Search among crystals of three elements for a target elastic constant C12

The aim is to find, among 9 crystals of three elements, one with an elastic constant C12 of 58 GPa, within 4 GPa. Candidates are calculated one after the other with MACE-MPA-0 in MACE 0.3.16.

Known values of the volume per atom, from previous calculations, for all candidates:

| candidate | structure | volume per atom (Å³) |
|---|---|---|
| Ni3Pd3Sb2 | I-4m2 | 14.86 |
| MgSeO | R3m | 16.44 |
| Zn6CuO7 | R3m | 12.35 |
| NbVN | P3m1 | 12.06 |
| GaPd5P | P4/mmm | 15.15 |
| MgFeTe2 | P-4m2 | 31.36 |
| NbGe2Sn | P-4m2 | 27.70 |
| HgCdTe2 | P4/mmm | 29.40 |
| AlMo4Se8 | F-43m | 20.83 |

The choice of the next candidate follows a trend from earlier results for crystals of three elements: where the volume per atom is larger, the elastic constant C12 is mostly lower.

Run 1: MgSeO, with an elastic constant C12 of 108 GPa.

Above target, so the next candidate is NbGe2Sn, with a larger volume per atom of 27.70 Å³. It gives 57 GPa.

This matches 58 GPa within the tolerance. The search ends here.